**Search among crystals that contain molybdenum for a target longitudinal speed of sound**

Among 12 crystals that contain molybdenum, a crystal with a longitudinal speed of sound of 6.529 km/s, within 0.100 km/s, is sought. Each longitudinal speed of sound comes from a PET-OMat-S calculation in UPET, done one candidate after another.

Values of the mean nearest-neighbour distance from earlier calculations are collected below for all candidates.

| candidate | structure | mean nearest-neighbour distance (Å) |
|---|---|---|
| TaW2Mo | Cmm2 | 2.7443 |
| MoGeSnC | Pmm2 | 2.1907 |
| NbMoN | P3m1 | 2.1311 |
| MoSn3S8 | R-3m | 2.5192 |
| IrRuWMo | Pmmm | 2.7569 |
| WMoGe | R3m | 2.6789 |
| Ti3Mo2N5 | R-3m | 2.1232 |
| Cr3Ga2Mo3 | R32 | 2.4544 |
| Zr2NbMoB8 | Pmmm | 2.0284 |
| Nb3WMo2C3 | P3m1 | 2.1556 |
| NbMoAs4 | P2/m | 2.6040 |
| TaNbMoP3 | Amm2 | 2.5102 |

Among crystals that contain molybdenum, a larger mean nearest-neighbour distance has mostly gone with a lower longitudinal speed of sound in earlier results. The search uses this as a guide. Starting with Zr2NbMoB8, the longitudinal speed of sound comes out as 8.900 km/s. Cr3Ga2Mo3 follows, as its mean nearest-neighbour distance of 2.4544 Å is larger and the last result was too high. The result is 6.276 km/s. Too low. Next comes MoGeSnC, whose mean nearest-neighbour distance is smaller at 2.1907 Å, and it gives 4.348 km/s. The result for MoGeSnC moved away from the target, against the rule of thumb, so mean nearest-neighbour distance is not all that counts. The search goes on. Ti3Mo2N5 follows, as its mean nearest-neighbour distance of 2.1232 Å is smaller and the last result was too low. The result is 8.028 km/s. Drawing a straight line through the last two results points to a mean nearest-neighbour distance of about 2.1507 Å. Nb3WMo2C3, with 2.1556 Å, is nearest among those left and gives 6.438 km/s. Here the result falls within the tolerance, identifying this crystal as the one looked for.